Matching a wanted surface energy among films that contain magnesium

Which of 11 films that contain magnesium has a surface energy of 0.35 J/m², to within 0.04 J/m²? We calculate the surface energy with r2SCAN in VASP, one candidate at a time. The mean nearest-neighbour distance of each candidate is known from earlier calculations and is listed below.

| candidate | crystal structure | film | mean nearest-neighbour distance (Å) |
|---|---|---|---|
| MgAlPt2(001) | P2_1 | 14.9 Å | 2.5659 |
| MgO(110) | zinc blende | 21.2 Å | 1.9524 |
| Mg3Se2S(11-20) | P3m1 | 4.1 Å | 2.4180 |
| Mg2Pb(10-10) | CdI2 type | 11.7 Å | 3.0430 |
| MgCdHgTe3(010) | Imm2 | 4.6 Å | 2.7508 |
| MgTe(11-20) | wurtzite | 9.1 Å | 2.7398 |
| MgF2(001) | rutile | 6.0 Å | 1.8909 |
| MgC2(001) | I4/mmm | 8.4 Å | 1.5678 |
| KMgBi(100) | P4/nmm | 4.9 Å | 3.0518 |
| Mg2Ge(111) | antifluorite | 3.7 Å | 2.7052 |
| MgCdS2(11-20) | P3m1 | 4.1 Å | 2.3928 |

For films that contain magnesium, earlier results suggest that mean nearest-neighbour distance and surface energy mostly move in opposite directions. A candidate with a larger mean nearest-neighbour distance is therefore likely to have a lower surface energy, and we choose accordingly. The first candidate is MgO(110), and its surface energy comes out as 1.54 J/m². Too high, then, and so the next candidate should have a larger mean nearest-neighbour distance. We take Mg2Pb(10-10) (3.0430 Å) and find 0.53 J/m². The result is above the target. We therefore try KMgBi(100), with a larger mean nearest-neighbour distance of 3.0518 Å, and obtain 0.39 J/m². This crystal meets the requirement, which completes the search.